### Finding the share of La replaced by Lu that gives La2Zr2O7 (Fd-3m) its desired volume per atom

Calculations with SevenNet-l3i5, performed in SevenNet 0.13.0, are used to locate the share of La replaced by Lu at which La2Zr2O7 (Fd-3m) has a volume per atom of 13.44 Å³, within 0.08 Å³. Within this study, a crystal can be computed at 0, 25, 50, 75 and 100 % only.

The search begins at 25 %, where the result is 14.29 Å³. The result is too high. To learn which way the value moves, a second calculation is made at 0 %, which returns 14.69 Å³. Drawing a straight line through the last two points places the target near 78 %. The run is made at 75 %, the nearest possible setting, and returns 13.46 Å³. The result falls within the tolerance, which concludes the search.